We looked among 13 crystals that contain potassium for one whose mean nearest-neighbour distance came to 2.67 Å, within 0.06 Å, calculating one candidate after another with PBEsol in VASP. The table gives the mean atomic mass of each candidate, known in advance.

| candidate | mean atomic mass (u) |
|---|---|
| KB3C5 (Amm2) | 14.62 |
| KNaGa2O4 (P1) | 33.19 |
| KS (rock salt) | 35.58 |
| RbKBr2 (P4/mmm) | 71.09 |
| KClO4 (P4_2/nmc) | 23.09 |
| K4AuPd3Pb4 (C222) | 125.12 |
| KNa2CrF6 (Fm-3m) | 25.11 |
| K2FeO4 (Cmcm) | 28.29 |
| K2MnCdCu2S4 (P-4m2) | 50.09 |
| KCu4Se3 (P4/mmm) | 66.27 |
| KBeSb (P6_3/mmc) | 56.62 |
| K2PbBrF6 (Fm-3m) | 47.93 |
| K2HgSnTe4 (I-42m) | 113.49 |

Previous calculations on crystals that contain potassium had shown a tendency for the mean nearest-neighbour distance to be larger when the mean atomic mass was higher. That tendency guided which candidate came next.

The first candidate was KNa2CrF6, with a mean nearest-neighbour distance of 2.18 Å. Since the value was below the target, KBeSb was tried next, with a higher mean atomic mass of 56.62 u. The result was 2.82 Å. A straight line through the last two results put the target at a mean atomic mass of about 49.23 u. Of the remaining candidates, K2MnCdCu2S4 came nearest, with 50.09 u, and it gave 2.63 Å. The match was close enough to 2.67 Å, and the search among the crystals ended with this one.